The density of GaAl3N4 (P-43m) should come to 4.234 g/cm³, within 0.010 g/cm³. The pressure that achieves this is sought with PBEsol in VASP. At 0, 4, 8, 12 and 16 GPa a run is possible, and at no other setting.

At 0 GPa, the first result is 4.011 g/cm³. The value so far is too low. Since pressure raises the density, the next setting is 8 GPa. It gives 4.163 g/cm³.

Drawing a straight line through the last two results puts the target at about 11.7 GPa. The run at 12 GPa, the nearest setting, gives 4.234 g/cm³. Here the search ends, since the result is within the tolerance.